### Dependence of the formation energy of Pd4SiGe3 (P2_1/m) on share of Pd replaced by Ni

We sought the share of Pd replaced by Ni at which the formation energy of Pd4SiGe3 (P2_1/m) reaches −0.448 eV/atom, within 0.007 eV/atom, using PBEsol calculations in SIESTA. No setting other than 0, 25, 62.5, 75 and 100 % is accessible to the calculations.

The initial run at 0 % resulted in −0.508 eV/atom. The search began at an extreme setting. That run gave a value below the target. All remaining candidates therefore lie on one side. The next run, at 62.5 %, gives −0.389 eV/atom. A linear estimate from the last two runs places the target near 32 %. We used the nearest available setting, 25 %, and obtained −0.453 eV/atom. This meets the tolerance. In total, the search required three runs.